### NiPt3Si4 (Pmc2_1): the biaxial strain in the (001) plane that gives a chosen volume per atom

The question here is the biaxial strain in the (001) plane at which the volume per atom of NiPt3Si4 (Pmc2_1) comes to 14.480 Å³, within 0.020 Å³. It is answered by calculations with PBE in SIESTA. Calculations can be done at -1.5, -0.75, 0, +0.75 and +1.5 % and at no other setting.

At 0 %, the first run gives 14.706 Å³. It is known that stretching a crystal usually gives it more volume. With the current value too high, the search continues at -1.5 %, which yields 14.469 Å³.

This agrees with 14.480 Å³ to within the tolerance, and the search is complete. Between the runs, an interpolation gives about -1.430 % as the setting for exactly 14.480 Å³.